Tuning the distance to the site's neighbours of HfTaSe4 (sheet) by share of Se replaced by Bi

At which share of Se replaced by Bi does the distance to the site's neighbours of HfTaSe4 (sheet) reach 3.02 Å, within 0.01 Å? PBE calculations in VASP answer this. The entries for this crystal cover 0, 4.17, 6.25 and 12.5 % and no other settings.

The first run, at 6.25 %, gives 3.00 Å. The value lies below the target, and a probe at 4.17 % follows to find the direction. It returns 2.99 Å.

A linear estimate through the last two points gives about 10.4 %, so the next run is at 12.5 %. It yields 3.02 Å. The result lies within the tolerance, and the search stops here.